We search 11 films that contain silicon for a work function of 4.599 eV, within 0.030 eV. The calculations use PBEsol in VASP. One candidate is done at a time.

Each candidate has a known mean nearest-neighbour distance from earlier work. The values are these:

```json
[
  {"candidate": "WMoSi4(100)", "crystal structure": "C2/m", "film": "4.0 Å", "mean nearest-neighbour distance (Å)": 2.5094},
  {"candidate": "TiTaSi2(11-20)", "crystal structure": "–", "film": "7 Å, Si at the surface", "mean nearest-neighbour distance (Å)": 2.4906},
  {"candidate": "LaOs2Si2(100)", "crystal structure": "I4/mmm", "film": "8.4 Å", "mean nearest-neighbour distance (Å)": 2.5216},
  {"candidate": "CoPtSi2(010)", "crystal structure": "Pmc2_1", "film": "5.9 Å", "mean nearest-neighbour distance (Å)": 2.2662},
  {"candidate": "Co3Cu2Si4(110)", "crystal structure": "–", "film": "11 Å, Cu at the surface", "mean nearest-neighbour distance (Å)": 2.2544},
  {"candidate": "CoRuSiGe(001)", "crystal structure": "P2_1", "film": "9.4 Å", "mean nearest-neighbour distance (Å)": 2.3390},
  {"candidate": "TiNbSi4(001)", "crystal structure": "–", "film": "8 Å, Nb at the surface", "mean nearest-neighbour distance (Å)": 2.5346},
  {"candidate": "LiZrSiAs(100)", "crystal structure": "P4/nmm", "film": "5.4 Å", "mean nearest-neighbour distance (Å)": 2.5597},
  {"candidate": "TiSi2(001)", "crystal structure": "–", "film": "11 Å, Ti at the surface", "mean nearest-neighbour distance (Å)": 2.5149},
  {"candidate": "HfCoIrSi2(110)", "crystal structure": "Cmme", "film": "4.8 Å", "mean nearest-neighbour distance (Å)": 2.3411},
  {"candidate": "ZnBeFe2Ni2Si2(110)", "crystal structure": "–", "film": "8 Å, Zn at the surface", "mean nearest-neighbour distance (Å)": 2.2957}
]
```

In films that contain silicon, the work function is mostly smaller where the mean nearest-neighbour distance is larger. Earlier results show this, and we use it to choose.

The search begins with CoPtSi2(010), whose work function is 4.804 eV.

The result is above the target. So the next pick is CoRuSiGe(001), with a larger mean nearest-neighbour distance of 2.3390 Å. It gives 4.703 eV.

Since the result is too high, the next candidate has a larger mean nearest-neighbour distance. This is HfCoIrSi2(110), with 2.3411 Å. Its result: 4.741 eV.

The result for HfCoIrSi2(110) moved away from the target. This goes against the rule of thumb. So the mean nearest-neighbour distance is not all that counts. The search goes on. Since the result is too high, the next candidate has a larger mean nearest-neighbour distance. This is TiTaSi2(11-20), with 2.4906 Å. Its result: 4.579 eV.

That is close enough to 4.599 eV. This crystal is the answer.